Selection from crystals of space group R3m by maximum zone-centre phonon frequency without LO shift

Which of 14 crystals of space group R3m has a maximum zone-centre phonon frequency without LO shift of 373.4 cm⁻¹, within 20.0 cm⁻¹? The maximum zone-centre phonon frequency without LO shift is calculated with LDA in VASP, one candidate at a time.

Earlier calculations give the following values of bulk modulus for the candidates.

| candidate | bulk modulus (GPa) |
|---|---|
| HgZnTe2 | 49 |
| Zn3Cd2Se2S3 | 72 |
| ScZnInO4 | 169 |
| GeTe | 48 |
| B2PN | 231 |
| NaAlSeS | 36 |
| Al2Ga2InAs5 | 71 |
| CdHgSeS | 62 |
| Sn4SeS7 | 44 |
| AlBAs2 | 94 |
| Hf2AgIrSn2 | 142 |
| GeS | 59 |
| Al2In3AsP4 | 75 |
| GeSe | 55 |

In earlier results for crystals of space group R3m, the maximum zone-centre phonon frequency without LO shift is mostly higher when the bulk modulus is higher. This relation is used to select the next candidate. The first candidate is GeTe, with a calculated maximum zone-centre phonon frequency without LO shift of 124.6 cm⁻¹. The value lies below the target, so Al2In3AsP4, whose bulk modulus is higher at 75 GPa, is calculated next. It gives 449.1 cm⁻¹. From a straight line through the last two results, the target corresponds to a bulk modulus of about 69 GPa. The nearest candidate left is Al2Ga2InAs5, with 71 GPa. It gives 370.8 cm⁻¹. This matches the target within the tolerance, so this crystal is the one sought.